The task is to find, among 14 crystals of three elements, a crystal whose mean nearest-neighbour distance is 1.88 Å, with a tolerance of 0.03 Å. Each candidate is calculated in turn using AM05 in SIESTA. The table below gives the mean atomic mass of each candidate, which is known in advance.

```
candidate   structure  mean atomic mass (u)
Ge2SnO6          C222                 40.00
ZrSi3O8          Fmm2                 25.29
Co3Ru2Si10       R-3m                 43.99
VAlGe            Fdd2                 50.18
Zn3CdTe4         Amm2                102.37
PdPtSe4          P2/m                102.90
YSc4N5         I4/mmm                 33.88
NaCu4S4         P-3m1                 45.05
NiPt3Si4           Pm                 94.53
In4AsP3         P-4m2                 78.39
Re2MoO9         P-3m1                 51.03
In2TeS2        I4_1md                 84.27
NbAlO4           Pnc2                 30.65
KCoO4          I4_1/a                 27.00
```

Among crystals of three elements, a higher mean atomic mass has mostly gone together with a larger mean nearest-neighbour distance in earlier results, and this is used to choose among the candidates. First, KCoO4 is calculated, giving 1.84 Å. Since the value falls short of the target, the next candidate should have a higher mean atomic mass. This is NbAlO4, at 30.65 u, which yields 1.89 Å. Since this agrees with 1.88 Å, the crystal sought has been found, after two runs.